Adjusting strain along the line at right angles to a shortest lattice vector under uniaxial stress to bring CdCl2 (single layer) to a target mean nearest-neighbour distance

For CdCl2 (single layer) I look for the strain along the line at right angles to a shortest lattice vector under uniaxial stress that brings the mean nearest-neighbour distance to 2.669 Å, give or take 0.001 Å, using PBE in VASP. Runs are possible at 0, +1, +2 and +3 % only, so I have to work with those points.

At 0 % the first run gives 2.677 Å. With the first run at an end of the range and its value too high, only settings on one side remain. I tried +2 % and got 2.669 Å. That is within the tolerance, so I stop here after two runs.